Among 16 point defects in crystals that contain tellurium, we look for a change in volume per atom of 0.96 % within 0.10 %, running PBE+D3(BJ) calculations in VASP for one candidate at a time.

Earlier calculations provide the distance to the site's neighbours of each candidate, listed below.

| candidate | crystal structure | defect | mean distance to neighbours (Å) |
|---|---|---|---|
| ScSbTeSe2 | R3m | Br-doped, cell of 35 atoms | 3.07 |
| Mo2TeSeS2 | P3m1 | Ta-doped, −3% biaxial strain in the (0001) plane, cell of 24 atoms | 2.39 |
| Ni11Ge2Te4 | P4mm | 25% S | 2.20 |
| Pt3Te4 | R-3m | P-doped, cell of 28 atoms | 2.45 |
| Mo2TeSe2S | P3m1 | 8.33% V | 2.43 |
| GaIn3Te2Se2 | P3m1 | Bi-doped, cell of 32 atoms | 2.93 |
| HfTeS | P-6m2 | Se-doped, cell of 24 atoms | 2.72 |
| Bi2Te2Se | R-3m | 14.3% Sb, −1% biaxial strain in the (0001) plane | 3.11 |
| Mo2TeSe3 | Pmn2_1 | Sb-doped, cell of 24 atoms | 2.84 |
| Sb2TeSe2 | R3m | Br-doped, +2% biaxial strain in the (0001) plane, cell of 35 atoms | 3.04 |
| BiSbTe2S | R3m | Pb-doped, cell of 35 atoms | 3.06 |
| TiSnTeS3 | P3m1 | 16.7% P, −0.5% biaxial strain in the (0001) plane | 2.65 |
| Bi2Te3 | R-3m | I-doped, cell of 35 atoms | 3.24 |
| Mo4Te3SeS4 | P3m1 | 25% Cl | 2.56 |
| CdMoTeO6 | P-42_1m | Zn-doped, cell of 36 atoms | 2.03 |
| Sb4Te5S | P1 | Br-doped, cell of 30 atoms | 3.04 |

The choice follows a trend from earlier results for point defects in crystals that contain tellurium: where the distance to the site's neighbours is larger, the change in volume per atom is mostly larger. Our first calculation, for Br-doped Sb4Te5S, yields a change in volume per atom of 0.21 %. To bring the value up, we take I-doped Bi2Te3, a crystal with a larger distance to the site's neighbours of 3.24 Å. The result is 1.00 %. With this result the crystal matches 0.96 %, and the search stops after two runs.